Here we have 11 films that contain fluorine, and we want the one whose ionisation energy is 8.5 eV, within 0.1 eV. We'll compute ionisation energy candidate by candidate with PBEsol in VASP. All structures had already been relaxed with PBE before these calculations. Here is the band gap of each candidate, from earlier calculations:

```
candidate        crystal structure                     film  band gap (eV)
Na3HF2(100)                   C2/m                   10.0 Å          3.576
MgF2(001)                     Pa-3                    7.5 Å          5.311
CdF2(110)                 fluorite                    3.9 Å          3.091
BiF3(100)                     Pnma                    9.8 Å          4.395
Al4N3F3(100)                    C2                   16.4 Å          1.573
Pb2ClOF(110)                  Cmme                    8.0 Å          2.493
RbNaTiF6(110)                F-43m                    9.0 Å          4.148
CaMgF4(010)                   Cmmm                    7.1 Å          5.970
Cd3Br2F4(111)                    –  10 Å, Br at the surface          1.953
CaHF(110)             half-Heusler                    9.7 Å          3.888
LuYSe2F2(11-20)               R-3m                    8.1 Å          2.210
```

For films that contain fluorine, a larger band gap has mostly gone with a higher ionisation energy in earlier results, so that's a useful guide here.

1. Starting with Al4N3F3(100), the result is 4.8 eV.
2. This is too low. A crystal with a larger band gap is next. This is BiF3(100), with a band gap of 4.395 eV. It gives 7.7 eV.
3. A straight line through the last two results puts the target at a band gap of about 5.173 eV. The closest remaining candidate is MgF2(001), at 5.311 eV, and it gives 8.2 eV.
4. The linear estimate from the last two results says band gap should be about 5.861 eV. We take CaMgF4(010), with 5.970 eV, the closest left, and get 8.5 eV.

That's within the tolerance of the target, so we have found our crystal.